## Setting the volume per atom of Mg (hcp): a search over biaxial strain in the (10-10) plane

At which biaxial strain in the (10-10) plane does the volume per atom of Mg (hcp) reach 23.40 Å³, within 0.09 Å³? This is answered with PBEsol calculations in Quantum ESPRESSO 7.5. The available settings are limited to 0, +1.5, +3 and +4.5 %.

Starting at +3 %, the calculation gives 23.15 Å³. The value is too low. Since stretching a crystal usually gives it more volume, the next setting is +4.5 %, which gives 23.60 Å³. Settings +3 % and +4.5 % are neighbours, and the target 23.40 Å³ falls between their results. Both lie outside the tolerance, so no setting is accepted. +4.5 % comes closest, with 23.60 Å³. By linear interpolation the target corresponds to roughly +3.8 %.